The effective electron mass is to be 0.054 mₑ, within 0.010 mₑ, for one of 10 crystals that contain cadmium. Candidates are calculated singly with PBE, using VASP 6.6.1. We begin with the band gap of each candidate, known from earlier calculations.

```
candidate,band gap (eV)
Cd3Br3ClF2 (Fmm2),1.9
CdSiO3 (Pmn2_1),1.8
SrLi8CdB4O12 (P2/m),3.6
Cd12Te2Se9S (Cm),0.5
Zn2Cd2HgSe4S (Cm),0.3
ZnCd5S6 (C2/m),0.6
ZrHfCd2O6 (R3),2.3
CdHgTeS (P2),0.4
CdSnO2 (P2_1/m),0.6
MgCdSeS (Cm),1.7
```

Earlier results for crystals that contain cadmium show that those with a larger band gap mostly have a larger effective electron mass. This guides the choice. Candidate 1 is MgCdSeS, with an effective electron mass of 0.174 mₑ. The result is too high, so a crystal with a smaller band gap comes next: ZnCd5S6, with a band gap of 0.6 eV. It gives 0.369 mₑ. Contrary to the rule of thumb, ZnCd5S6 took the result further from the target. The band gap alone does not decide the matter, and we go on. Since the value exceeds the target, we choose a smaller band gap: Zn2Cd2HgSe4S (0.3 eV), which gives 0.047 mₑ. This is the crystal we were looking for, so the search ends here.